At which share of Ge replaced by Si does the mean nearest-neighbour distance of TiCoGe (P31m) reach 2.417 Å? A deviation of 0.001 Å is allowed. The runs use PBE in the unnamed plane-wave code. The settings at which a calculation may be performed are restricted to 0, 33.3, 66.7 and 100 %.

The first result is 2.415 Å. It comes from the run at 100 %. The first run used a setting at one end of the range. Its result was too low. Only settings on one side remain. The next run uses 66.7 %. It gives 2.421 Å. The available settings cannot reach 2.417 Å. The target lies between the results of the neighbours 66.7 % and 100 %. Each result is outside the tolerance. The nearer one belongs to 100 %: 2.415 Å. On a straight line, the target would be reached at about 89 %.